Finding the biaxial strain in the (100) plane at which K3TaNb2O9 (Amm2) reaches a target mean nearest-neighbour distance

We sought the biaxial strain in the (100) plane at which the mean nearest-neighbour distance of K3TaNb2O9 (Amm2) reaches 2.0894 Å, within 0.0020 Å, using r2SCAN calculations in VASP 6.6.1. Only the settings 0, +1.5, +3 and +4.5 % are accessible in the present set of runs.

At +1.5 %, the initial calculation yields 2.0756 Å.

To establish a direction after this too-low value, we calculated at +4.5 %, obtaining 2.0549 Å.

From a straight line through the two most recent points, the target lies at roughly −0.5 %. At 0 %, the closest setting available, we obtain 2.0888 Å.

This lies within the tolerance, and the search for 2.0894 Å ended after three runs.